We look for a crystal among 8 crystals of two elements with a maximum zone-centre phonon frequency without LO shift of 198.27 cm⁻¹, to within 10.00 cm⁻¹. Each run covers one candidate, with BLYP in SIESTA. Earlier calculations have already provided the volume per atom of every candidate:

```
candidate,volume per atom (Å³)
TiCo (CsCl type),13.7
ScN (zinc blende),15.1
Hf2Rh (I4/mcm),20.3
Nb2O5 (C2/m),14.8
MgTi3 (Cu3Au type),18.4
WC (WC type),10.9
NbW (Cmmm),17.6
TiZn (CsCl type),15.9
```

Earlier results show that for crystals of two elements the volume per atom and the maximum zone-centre phonon frequency without LO shift mostly move in opposite directions: a larger volume per atom, a lower maximum zone-centre phonon frequency without LO shift. The choice follows this rule.

We start with Nb2O5. Its maximum zone-centre phonon frequency without LO shift comes out as 790.36 cm⁻¹. The result is above the target, so the next candidate has a larger volume per atom. Hf2Rh, at 20.3 Å³, gives 202.15 cm⁻¹. At 202.15 cm⁻¹, Hf2Rh meets the target after two runs.